Finding a crystal with a given electron affinity among films with (110) faces

This record follows a search through 13 films with (110) faces for an electron affinity of 3.96 eV, within 0.08 eV. Each candidate is calculated in turn with HSE06@PBE, using GPAW 26.7.0. All crystal structures were first relaxed with PBEsol, and the calculations were then done on those structures. Earlier calculations provide the band gap for all candidates. They are collected here.

| candidate | crystal structure | film | band gap (eV) |
|---|---|---|---|
| NaAgCl2(110) | P4/mmm | 5.5 Å | 3.279 |
| HfGeTe4(110) | Cmc2_1 | 3.8 Å | 1.839 |
| MgZnO2(110) | P4/mmm | 10.6 Å | 3.012 |
| ZnCd2Te3(110) | Cmc2_1 | 4.4 Å | 3.175 |
| Rb2IBr(110) | P4/mmm | 7.1 Å | 5.066 |
| GaSb(110) | zinc blende | 8.6 Å | 1.049 |
| Zn3Se2O(110) | – | 12 Å, O at the surface | 1.407 |
| SnC(110) | zinc blende | 10.7 Å, H-capped | 2.481 |
| ZnS(110) | zinc blende | 7.6 Å | 3.679 |
| Mg2BeSi3N6(110) | – | 10 Å, Be at the surface | 4.194 |
| GeSnO4(110) | I4_1md | 9.2 Å | 3.377 |
| Si2N2O(110) | Cmc2_1 | 18.8 Å | 5.294 |
| ZrSiO4(110) | I4_1/amd | 9.4 Å | 6.398 |

In earlier results for films with (110) faces, the electron affinity was mostly smaller when the band gap was larger. The next candidate is chosen with this in mind.

1. We start with Rb2IBr(110). Its electron affinity is 1.40 eV.
2. The value lies below the target. The next candidate, Zn3Se2O(110), has a smaller band gap of 1.407 eV and yields 4.44 eV.
3. A straight line through the last two results puts the target at a band gap of about 1.985 eV. Of the remaining candidates, HfGeTe4(110) comes nearest (1.839 eV), and it gives 3.53 eV.

The search ends here without a match. Judging by the results so far and the rule that guided the search, the crystal we are looking for should have a band gap between 1.407 eV and 1.839 eV, but none of the candidates not yet computed falls in that range. The closest result came from HfGeTe4(110), at 3.53 eV.